Among 9 crystals of space group P-6m2 that contain sulfur, we look for a maximum zone-centre phonon frequency without LO shift of 257.32 cm⁻¹ within 5.00 cm⁻¹. Candidates are run one after another with LDA in VASP 6.6.1. Earlier calculations give the volume per atom of each candidate, listed below.

```
candidate	volume per atom (Å³)
MoSeS	18.2
NaNbSeS	18.1
Lu2ScGaS6	21.7
NaVSeS	16.7
GaInSeS	24.2
Ca2TeS	32.1
WMoS4	17.1
WMoTe2S2	20.4
NaTaSeS	18.1
```

The choice is guided by earlier results for crystals of space group P-6m2 that contain sulfur: where the volume per atom is larger, the maximum zone-centre phonon frequency without LO shift is mostly lower.

Starting from Lu2ScGaS6, the calculated maximum zone-centre phonon frequency without LO shift is 422.99 cm⁻¹.

With the result too high, we turn to Ca2TeS, which has a larger volume per atom (32.1 Å³). Result: 260.75 cm⁻¹.

This crystal is the one sought, so the search ends after two runs.